Search among 11 crystals that contain beryllium for a minimum direct gap of 2.444 eV, within 0.100 eV. Each minimum direct gap is calculated separately, with PBE in Elk. A relaxation with PBEsol preceded these calculations. The mean atomic mass is known for all of them. It is listed below.

| candidate | structure | mean atomic mass (u) |
|---|---|---|
| BeSe | NiAs type | 44.0 |
| BeO | wurtzite | 12.5 |
| BeTe | zinc blende | 68.3 |
| BeSe | wurtzite | 44.0 |
| Be2C | antifluorite | 10.0 |
| Na2Be3S4 | P-6m2 | 22.4 |
| ZnBeCdTe3 | P3m1 | 94.9 |
| LiBeSb | P6_3mc | 45.9 |
| ZnBeHgTe3 | P3m1 | 109.6 |
| BeTe | wurtzite | 68.3 |
| BeSe | zinc blende | 44.0 |

Earlier data on crystals that contain beryllium help here. Those with a higher mean atomic mass tend to have a smaller minimum direct gap. So the mean atomic mass points to the next candidate.

First candidate: LiBeSb, giving 1.214 eV. The result is below the target. So the next pick is Na2Be3S4, with a lower mean atomic mass of 22.4 u. It gives 2.461 eV. This crystal matches the target 2.444 eV. The search stops after two runs.